The aim is to find the pressure that brings the minimum optical phonon frequency of GeO2 (rutile) to 112 cm⁻¹, to within 2 cm⁻¹. Calculations use PBEsol in the unnamed code. The available settings are 0, 5, 10 and 15 GPa, and runs are limited to these.

The first run, at 0 GPa, gives 149 cm⁻¹.
Because the first run already sat at one end of the range and came out too high, the search can only move to one side. With 10 GPa, the result is 126 cm⁻¹.
From a straight line through the two latest results, the target should lie near 16.1 GPa. The closest setting, 15 GPa, gives 113 cm⁻¹.
Since this falls within the tolerance, no further run is needed.